Calculations with PET-MAD-S 1.6+D3(BJ), run in UPET, can tell us at which biaxial strain in the (0001) plane the mean nearest-neighbour distance of In4Te2SeS (P3m1) comes to 2.737 Å, within a tolerance of 0.002 Å. The calculations can only be carried out at a fixed set of settings, namely 0, +1.5, +3 and +4.5 %.

At 0 %, the starting point, the result is 2.710 Å. With the current result too low, physics offers a clear hint: stretching a crystal usually moves its atoms apart. Following that hint, the search moves to +1.5 %, which gives 2.723 Å.

Drawing a straight line through the two most recent results points to about +3.1 %. We take the closest setting, +3 %, and get 2.737 Å. At +3 % we get 2.737 Å, close enough to 2.737 Å. The search is complete after three runs.